Which biaxial strain in the (001) plane gives NiO (rock salt) an in-plane stress of -4.5 GPa, within 0.9 GPa? Runs with rigid-ion Morse in LAMMPS settle it. The available settings are -2.4, -1.2, +1.2 and +2.4 %, and no others can be run.

At +1.2 % the result is 4.2 GPa. The current value is too high. It is known that more stretching needs more tensile stress. This points to -2.4 %, and the run there gives -11.1 GPa. By a straight line through the last two points, the target lies at about -0.8 %. -1.2 % is the nearest setting and gives -5.1 GPa. This meets the target of -4.5 GPa within the tolerance, and the search ends after three runs.